For 11 crystals of space group I-4m2, the aim was to find one with a band gap of 0.91 eV, within 0.04 eV. The band gap was obtained one candidate at a time, with WC in GPAW 26.7.0.

The candidates are listed below together with their mean atomic mass, known from before.

<table>
<tr><th>candidate</th><th>mean atomic mass (u)</th></tr>
<tr><td>AlGa2As3</td><td>65.2</td></tr>
<tr><td>In3AsP2</td><td>80.2</td></tr>
<tr><td>Ga3As2N</td><td>62.2</td></tr>
<tr><td>Zn2HgTe2Se</td><td>110.9</td></tr>
<tr><td>Al3Sb2P</td><td>59.2</td></tr>
<tr><td>YGa3Pt</td><td>98.6</td></tr>
<tr><td>AlIn2Sb2P</td><td>88.5</td></tr>
<tr><td>ZnCd2SeS2</td><td>72.2</td></tr>
<tr><td>AlGa2Sb3</td><td>88.6</td></tr>
<tr><td>AlGa2P3</td><td>43.2</td></tr>
<tr><td>Al3Sb2As</td><td>66.6</td></tr>
</table>

Among crystals of space group I-4m2, earlier results indicate that the band gap is mostly smaller where the mean atomic mass is higher. This served as a guide in the search. The search was started with AlGa2P3, which gave 1.51 eV. The result exceeded the target, and Al3Sb2As, whose mean atomic mass was 66.6 u, was chosen for its higher mean atomic mass. It gave 0.90 eV. With this value the target of 0.91 eV is reached within the tolerance, and this crystal was taken as the answer after two runs.